Here the question is which crystal among 9 crystals of space group P4/nmm that contain copper reaches an elastic constant C13 of 107 GPa, within 4 GPa. We calculate the elastic constant C13 candidate by candidate with PET-OMat-S in UPET.

The following table shows the formation energy for each candidate, as obtained in earlier calculations.

```
candidate   formation energy (eV/atom)
ZrAl2Cu                        -0.3136
ZrCuPb2                        -0.0253
CuAuAs                          0.1545
MgCuBi                         -0.0446
CoCu4Ag2Rh                      0.2125
NaCuS                          -0.6303
CoCu                            0.0811
Al4CuRu                        -0.2468
TiCuW                          -0.1279
```

Since earlier results for crystals of space group P4/nmm that contain copper show that those with a higher formation energy mostly have a higher elastic constant C13, we let the formation energy guide our choice. We begin the search with ZrCuPb2, obtaining an elastic constant C13 of 59 GPa. That falls short of the target, so we move to CoCu4Ag2Rh, which has a higher formation energy of 0.2125 eV/atom. The calculation gives 127 GPa. A straight line through the last two results puts the target at a formation energy of about 0.1426 eV/atom. Of the candidates left, CuAuAs is closest, at 0.1545 eV/atom. It gives 96 GPa. We were looking for a crystal that meets the target of 107 GPa, and three runs have not produced one. Following the rule that guided the search and taking the results so far into account, such a crystal would need a formation energy somewhere between 0.1545 eV/atom and 0.2125 eV/atom. None of the candidates still untried lies in that range, so the search closes here, with the 96 GPa of CuAuAs as the closest result.